### Identifying, among crystals of three elements, a crystal with a given maximum zone-centre phonon frequency without LO shift

Which of 14 crystals of three elements comes to a maximum zone-centre phonon frequency without LO shift of 206.5 cm⁻¹, within 30.0 cm⁻¹, was determined through successive PET-MAD-S 1.6+D3(BJ) calculations in UPET, one candidate per run. Earlier calculations give the bulk modulus for each candidate, as shown below.

| candidate | structure | bulk modulus (GPa) |
|---|---|---|
| HfSiC2 | P3m1 | 174.4 |
| Ru4Ge3Sn | R3 | 156.1 |
| ScInN2 | I4_1/amd | 200.4 |
| Al8As5P3 | R3m | 74.2 |
| ZrPI | P3m1 | 31.8 |
| AgBiCl4 | C2/m | 17.9 |
| YSbI6 | R3 | 10.6 |
| In7Sb4P3 | R3m | 51.7 |
| GaIn3Se4 | Pm | 31.1 |
| B4P3N | Pmm2 | 191.2 |
| ScAl2F9 | P4/mmm | 116.0 |
| AlGa4P5 | I-4 | 81.7 |
| TaBiF8 | Cmmm | 54.1 |
| Hg7Se2S5 | I-4m2 | 54.5 |

In earlier results for crystals of three elements, the bulk modulus and the maximum zone-centre phonon frequency without LO shift mostly rise together, and this relation guided which candidate came next.

1. The search begins with HfSiC2, which gives 873.9 cm⁻¹.
2. Too high a value calls for a lower bulk modulus, so YSbI6, with 10.6 GPa, follows and gives 174.7 cm⁻¹.
3. A linear estimate from the two latest results places the target near a bulk modulus of 18.0 GPa. The nearest remaining crystal is AgBiCl4 (17.9 GPa), which yields 245.3 cm⁻¹.

The search ended without a match. Taken together, the results and the rule that guided the search place the sought crystal at a bulk modulus between 10.6 GPa and 17.9 GPa, yet none of the remaining candidates falls within that interval. The closest value obtained was that of YSbI6, at 174.7 cm⁻¹.